Among 11 crystals that contain selenium, a crystal with a band gap of 1.393 eV ± 0.070 eV is sought. Candidates are calculated one by one with SCAN in VASP 6.6.1. Structures: relaxed with r2SCAN prior to the calculations reported here. The following table gives the mean atomic mass, known beforehand, for every candidate.

| candidate | structure | mean atomic mass (u) |
|---|---|---|
| MgCd2Se3 | P3m1 | 81.0 |
| TlSe | I4/mcm | 141.7 |
| PtGeTeSe | P4/mmm | 118.6 |
| Cd2HgTe2Se | P3m1 | 126.6 |
| Mg5TeSeS3 | Imm2 | 42.4 |
| K2SeBr6 | Fm-3m | 70.7 |
| Cd2Hg2Te3Se | Cm | 136.0 |
| HgSe | zinc blende | 139.8 |
| Hg2Pb2TeSe3 | Fmm2 | 147.5 |
| Hg5TeSeS3 | Imm2 | 130.6 |
| SiGeSnSe6 | Cc | 77.0 |

Trend for crystals that contain selenium from earlier results: higher mean atomic mass, mostly smaller band gap. The search follows this trend.

Starting with Cd2Hg2Te3Se gives 0.000 eV.

Too low. Moving to a lower mean atomic mass, MgCd2Se3 (81.0 u) is calculated next and gives 1.423 eV.

This meets the target within the tolerance, and the search among the crystals ends here.